Which biaxial strain in the (11-20) plane brings CaMgO2 (R-3m) to the wanted in-plane stress

The question was at which biaxial strain in the (11-20) plane the in-plane stress of CaMgO2 (R-3m) reaches 4.61 GPa, within 0.50 GPa. I answered it with rigid-ion Morse calculations in LAMMPS. The setup allows runs at -2, -1, +1 and +2 %, but not at any other setting.

First I tried -1 % and got -2.38 GPa.
With the current value too low, and given that more stretching needs more tensile stress, the sensible next step was +2 %. It produced 4.37 GPa.
This lands close enough to the target of 4.61 GPa, and the search ended after two runs.